Reaching a chosen minimum direct gap in Na4Br3Cl (Pm-3m) by adjusting biaxial strain in the (001) plane

We want to find the biaxial strain in the (001) plane at which Na4Br3Cl (Pm-3m) attains a minimum direct gap of 4.171 eV, to within 0.007 eV. This is done with a series of calculations using PBEsol in VASP. In answering it, we can draw only on calculations at -1, 0, +1 and +2 %, the settings at which runs are possible.

The first run, at 0 %, gives 4.274 eV. Because the value exceeds the target and one point alone does not reveal the trend, we add a run at -1 %, which yields 4.315 eV.

From the last two points, a straight line hits the target at about +2.5 %. Running at +2 %, as close as the settings allow, yields 4.172 eV. This meets the target of 4.171 eV within the tolerance, and so the search is finished.

All of the calculations mentioned above appear in the table below, listed in the order in which they were run.

```
strain (%)  minimum direct gap (eV)
0                             4.274
-1                            4.315
2                             4.172
```